To find the biaxial strain in the (001) plane at which the volume per atom of Zr3TiN4 (P4/mmm) comes to 11.85 Å³ (within 0.02 Å³), I ran PBE calculations in the unnamed plane-wave code. Keep in mind that calculations could only be done for -0.75, 0, +0.75 and +1.5 %.

At -0.75 %, the first calculation comes out at 11.46 Å³. Given that stretching a crystal usually gives it more volume and that the result is too low, 0 % is next. That run returned 11.59 Å³. Based on a straight line through the previous two runs, about +1.50 % should do it. Running at +1.5 %, the nearest option, gives 11.85 Å³. That is within tolerance of the target, so the search stops here.

The full list of runs, kept in the order they were carried out, is below.

\begin{tabular}{lr}
\hline
strain (\%) & volume per atom (Å³) \\
\hline
-0.75 & 11.46 \\
0 & 11.59 \\
1.5 & 11.85 \\
\hline
\end{tabular}